## Finding the share of Na replaced by Zn that gives Na2SiO3 (Cmc2_1) a chosen maximum gap near the Fermi level

We want the maximum gap near the Fermi level of Na2SiO3 (Cmc2_1) to come to 3.954 eV, give or take 0.070 eV, by changing the share of Na replaced by Zn. Each run is a calculation with PBEsol in SIESTA. Only the following settings are available for runs: 0, 8.33, 12.5 and 25 %.

The run at 25 % comes first and gives 2.428 eV. An initial calculation at the limit of the range gave a value below the target. Only settings in one direction are therefore left, and 12.5 % follows with 2.860 eV. Still short of the target, we go on in the same direction to 0 %, which yields 3.912 eV. We have reached the target of 3.954 eV within the tolerance, which ends the search.